Finding the share of Zn replaced by Cd that gives MgZn3O4 (Amm2) the wanted band gap

The goal is a band gap of 0.33 eV for MgZn3O4 (Amm2), with a tolerance of 0.05 eV, and the setting we vary is the share of Zn replaced by Cd. Each run is a TPSS calculation in Quantum ESPRESSO 7.5. We took the structures as relaxed with PBEsol and then ran the calculations on them. Runs exist for 0, 33.3, 66.7 and 100 %. Those are the only settings we can pick from.

Our first setting is 33.3 %, and it gives 0.84 eV. The result is too high. To find out which direction helps, we make a second run at 0 %, which comes out at 1.33 eV. If we draw a straight line through the last two runs, it reaches the target at about 68 %. The nearest setting we can use is 66.7 %, and that gives 0.56 eV. A linear estimate from the last two points puts the target near 87 %. So we go to 100 %, the closest available setting, and get 0.36 eV. So the result falls within the tolerance, and the search is finished after four runs.